The aim is to find the biaxial strain in the (100) plane at which the maximum zone-centre phonon frequency without LO shift of Si2GeC (I-42d) equals 673.92 cm⁻¹, within a tolerance of 2.00 cm⁻¹. The calculations use PET-OMat-S in UPET. The set of settings at which calculations were possible is limited to -1.5, -0.75, 0, +0.75 and +1.5 %.

The first calculation, at 0 %, gives 682.53 cm⁻¹. The result exceeds the target, but one run alone does not show which way to move. A second run at +1.5 % gives 664.05 cm⁻¹.

A straight line through the preceding two runs meets the target at approximately +0.70 %. Since +0.75 % is the nearest setting available, the calculation is made there, giving 673.44 cm⁻¹. This value meets the target of 673.92 cm⁻¹ within the tolerance, so no further runs are required.